SnSiO4 (Pc): biaxial strain in the (001) plane required for a specified minimum direct gap

Calculations with LDA in VASP are used to find the biaxial strain in the (001) plane at which SnSiO4 (Pc) has a minimum direct gap of 2.60 eV, within 0.01 eV. Only the settings -2, -1, 0, +1 and +2 % are supported for runs.

The initial run is made at 0 % and gives 2.68 eV. The result lies above the target. To find the direction, a second run at −2 % is needed, and it gives 2.77 eV. Drawing a straight line through the last two results puts the target near +1.8 %. The next run uses +2 % and gives 2.55 eV. A straight line through the last two runs reaches the target at about +1.1 %. The nearest available setting is +1 %, which gives 2.62 eV. Between +1 % and +2 % the result passes the target of 2.60 eV, but both values stay outside the tolerance and no further setting is available. The best result is 2.62 eV, at +1 %. A straight line through the two results reaches the target at about +1.3 %.